The transverse strain of SnO (Pmn2_1) depends on the strain along [001] under uniaxial stress. The setting at which it reaches -0.207 %, within 0.020 %, is located here by calculations with PBE+D3(BJ) in VASP. The available settings are restricted to -1, -0.5, +0.5 and +1 %, and no intermediate values can be computed.

The initial run is made at -0.5 %. It gives 0.111 %. The next run uses +0.5 % and gives -0.103 %. This setting was chosen because the value so far was too high, and a crystal that is stretched in one direction usually shrinks across it. A linear estimate from the last two results places the target near +0.99 %. The run is therefore made at +1 %, the closest setting available, and yields -0.210 %. With -0.210 % at +1 %, the target is met after three runs.

The table below records each run in the sequence in which it was performed.

| strain (%) | transverse strain (%) |
|---|---|
| -0.5 | 0.111 |
| 0.5 | -0.103 |
| 1 | -0.210 |